**Share of Mg replaced by Ca needed for a chosen volume per atom in MgC2 (P4_2/mnm)**

We look for the share of Mg replaced by Ca at which MgC2 (P4_2/mnm) has a volume per atom of 12.63 Å³. A deviation of up to 0.20 Å³ is accepted. Each run is an r2SCAN calculation with VASP. The list of possible settings is fixed: 0, 37.5, 62.5, 87.5 and 100 %. Runs at other settings are not possible.

Run 1 is at 100 % and gives 17.30 Å³. Run one sat at the edge of the available settings. The value it gave was too high. So the search can only move one way from here. Next up is 87.5 %, which gives 16.72 Å³. Right direction, too short a step. A run at 37.5 % gives 14.52 Å³. The last change helped but did not reach the target. We go further, to 0 %, and get 12.68 Å³. That is close enough to 12.63 Å³. We stop after four runs.